There are 12 crystals that contain gallium. We need one with a band gap of 1.714 eV within 0.100 eV. Each candidate is run separately with LDA in SIESTA. Geometry relaxation was done with a different method, PBEsol, before these calculations. The search starts from the known mean atomic mass of each crystal, listed here.

```
candidate           mean atomic mass (u)
AlGaP2S8 (C2)                         35
Al2Ga2In3As7 (R3m)                    76
GaInP2 (Pmmn)                         62
AlGaInAs3 (Imm2)                      73
AlGaInSb3 (Imm2)                      96
Ga3Ni2Ru (P-3m1)                      71
ScGa2InN4 (P3m1)                      44
GaIn2SbN4 (P3m1)                      60
Al2GaInP4 (Cm)                        45
Li2GaInO4 (C2/m)                      33
NaLiGa8 (C2/m)                        59
Li2ScGaO4 (C2/m)                      24
```

The choice follows a trend seen in earlier results. For crystals that contain gallium, those with a higher mean atomic mass mostly have a smaller band gap. Run 1 is NaLiGa8. The band gap comes out at 0.000 eV. Too low. Next is a crystal with a lower mean atomic mass: Li2GaInO4, at 33 u. It gives 2.842 eV. Linear estimate from the last two results: mean atomic mass near 43 u. Closest remaining candidate: ScGa2InN4, at 44 u. Result: 1.228 eV. Too low. We choose AlGaP2S8, with a lower mean atomic mass of 35 u. It gives 1.705 eV. This crystal fits the target 1.714 eV. The search ends here, after four runs.